Searching among crystals of space group P-42_1m that contain sulfur for a crystal with a set density

Which of 11 crystals of space group P-42_1m that contain sulfur has a density of 3.94 g/cm³, within 0.20 g/cm³? I calculate the density with PBEsol in VASP 6.6.1, one candidate at a time. Below, each candidate is listed with its mean atomic mass, which I already have.

```
candidate,mean atomic mass (u)
BeS3,26.30
Ag4SnSe2S2,85.81
BaTe2S,106.15
Ag4GeSe2S2,80.69
BaTeS2,82.26
BaS3,58.38
TiAg4Se2S2,77.93
Zn2Cd2TeSeS2,78.28
MgS3,30.12
HfAg4Se2S2,92.45
Li2GePbS4,52.74
```

In earlier results for crystals of space group P-42_1m that contain sulfur, the density was mostly higher when the mean atomic mass was higher. This guides the search. For TiAg4Se2S2, the first candidate, the density comes out as 5.82 g/cm³. The result is above the target. Next is Li2GePbS4, with a lower mean atomic mass of 52.74 u, which gives 4.04 g/cm³. This is the crystal I was looking for, so the search ends here.